The target for HfTiO4 (Pmmm) is a mean nearest-neighbour distance of 1.9833 Å, within 0.0006 Å. The setting to find is the shear strain between [100] and [001], and PBEsol calculations in VASP are used for it. Calculations can be done at 0, +2.25, +4.5 and +6.75 % and at no other setting.

A first run at 0 % comes out at 1.9953 Å. Too high on the first run, at the edge of the range. Only one direction is left to search. With +4.5 %, the result is 1.9873 Å.

A linear estimate from the last two points puts the target near +6.8 %. We run the closest available setting, +6.75 %, and get 1.9836 Å. That matches 1.9833 Å within the tolerance, so no more runs are needed.